Among 11 crystals of space group P4/mmm, one is sought whose maximum zone-centre phonon frequency without LO shift lies within 20.00 cm⁻¹ of 122.95 cm⁻¹. Each candidate is calculated in turn with MACE-MPA-0 in MACE.

The candidates and their mean nearest-neighbour distance, as obtained in earlier calculations, are set out below.

```
candidate	mean nearest-neighbour distance (Å)
Y2NiSiS6	2.3992
Li2Hf2O5	2.1510
Co2Ni9Pt	2.4897
LiTiCo6C2	2.0123
YScP2	2.7539
TiTaNb2C4	2.2261
NaRu2BiO6	2.1210
V2CoAu	2.4156
BaSc2HfO6	2.1542
Cs2AuPI6	3.0873
ScAlGa2O6	2.0515
```

Within crystals of space group P4/mmm, the mean nearest-neighbour distance and the maximum zone-centre phonon frequency without LO shift have so far tended to move in opposite directions, those with a larger mean nearest-neighbour distance mostly having a lower maximum zone-centre phonon frequency without LO shift. This informs the selection. ScAlGa2O6 is calculated first, giving a maximum zone-centre phonon frequency without LO shift of 755.38 cm⁻¹. This is too high, so a crystal with a larger mean nearest-neighbour distance is taken next: Cs2AuPI6, with 3.0873 Å. It gives 131.31 cm⁻¹. This crystal is therefore the one sought, and no further candidates are examined.